For BaSr2Ti3O9 (P4/mmm), the aim is to find the biaxial strain in the (001) plane at which the density comes to 5.470 g/cm³ within 0.008 g/cm³. Calculations with rigid-ion Morse, carried out in LAMMPS, settle the matter. Runs are possible at no settings other than -1.6, -0.8, 0, +0.8 and +1.6 %, so the question can be answered only to within the spacing of this set.

We begin at 0 %, where the calculation gives 5.391 g/cm³. It is known that stretching a crystal usually lowers its density. With the current value too low, this fixes the side on which the search must continue, and the run with -1.6 % returned 5.470 g/cm³. The result falls within the tolerance of the target, and the search is complete after two runs.